# Finding the biaxial strain in the (001) plane at which SiO2 (C2) reaches a given density

The density of SiO2 (C2) depends on the biaxial strain in the (001) plane. We seek the setting that gives 1.957 g/cm³, within 0.007 g/cm³, using calculations with PBEsol in VASP 6.6.1. The search is restricted to the settings at which runs can be performed, namely -4.5, -3, -1.5 and 0 %.

We begin at 0 %, which yields 1.927 g/cm³. Because stretching a crystal usually lowers its density, a result that is too low tells us on which side of the current setting to look. The next run uses −1.5 % and yields 1.959 g/cm³. This agrees with the target within the tolerance, and the search concludes.